Matching a required ionisation energy within films with (11-20) faces

This section searches 12 films with (11-20) faces for an ionisation energy of 5.245 eV, with a tolerance of 0.050 eV. Each candidate is calculated in turn with PBEsol+D3(BJ) using GPAW 26.7.0. Before these calculations, all structures were relaxed with PBEsol. The band gap of the candidates, as obtained in earlier calculations, is summarised in the following table.

| candidate | crystal structure | film | band gap (eV) |
|---|---|---|---|
| In4AsP3(11-20) | – | 10 Å, As at the surface | 0.962 |
| MgSiAs2(11-20) | P3m1 | 10.1 Å | 0.417 |
| Ga2PN(11-20) | P3m1 | 7.0 Å | 1.118 |
| AlGaO3(11-20) | R3c | 7.3 Å | 2.281 |
| In2TeC(11-20) | R3m | 7.9 Å | 0.699 |
| MgZnTe2(11-20) | P3m1 | 11.0 Å | 2.082 |
| Ga3As2N(11-20) | P3m1 | 3.7 Å | 2.101 |
| AgBiPI(11-20) | R3m | 8.1 Å | 0.723 |
| MgZn2SeS2(11-20) | P3m1 | 5.9 Å | 2.526 |
| GaInP2(11-20) | P3m1 | 8.0 Å | 1.688 |
| Ge3Sn(11-20) | P3m1 | 8.3 Å, H-capped | 1.112 |
| ZnCdSeS(11-20) | R3m | 8.1 Å | 1.748 |

Among films with (11-20) faces, a larger band gap mostly goes with a higher ionisation energy, according to earlier results. The search makes use of this. The search starts with Ge3Sn(11-20), whose ionisation energy comes out as 4.621 eV. To raise the value, the next candidate is ZnCdSeS(11-20), with a larger band gap of 1.748 eV. Its result is 5.878 eV. Because the result is too high, Ga2PN(11-20) is calculated next. Its band gap of 1.118 eV is smaller, and it yields 5.351 eV. No untried candidate has a band gap between 1.112 eV and 1.118 eV, which is the range that the guiding rule and the results so far indicate for the wanted crystal. The search therefore stops at this point. Its closest result was the value of 5.351 eV for Ga2PN(11-20).